# Looking through crystals of space group I-4m2 for a set value of volume per atom

The question: which of 12 crystals of space group I-4m2 has a volume per atom of 11.4 Å³, within 0.6 Å³? We calculate the volume per atom with SevenNet-l3i5 in SevenNet 0.13.0, one candidate at a time.

We start from the known mean atomic mass of each candidate:

\begin{tabular}{lr}
\hline
candidate & mean atomic mass (u) \\
\hline
Al5In2P7 & 41.5 \\
AlCu2IN2 & 51.5 \\
ErNbO4 & 54.0 \\
Sc2Ga2SbN5 & 42.1 \\
YVSi2O8 & 27.0 \\
BaAgRhAs2 & 99.6 \\
Zn3Hg2Te5 & 123.5 \\
SmGa3Pt & 110.9 \\
ScTaO4 & 48.3 \\
HfTi2GeO8 & 39.6 \\
HfTiO4 & 48.4 \\
ZnCd2Se2S & 80.0 \\
\hline
\end{tabular}

We can use a trend from earlier results. For crystals of space group I-4m2, the volume per atom is mostly larger where the mean atomic mass is higher.

Our first calculation, for Al5In2P7, gives 22.4 Å³.

Too high, so we move to a lower mean atomic mass and try YVSi2O8 (27.0 u), which gives 11.1 Å³.

This crystal meets the target, and we stop after two runs.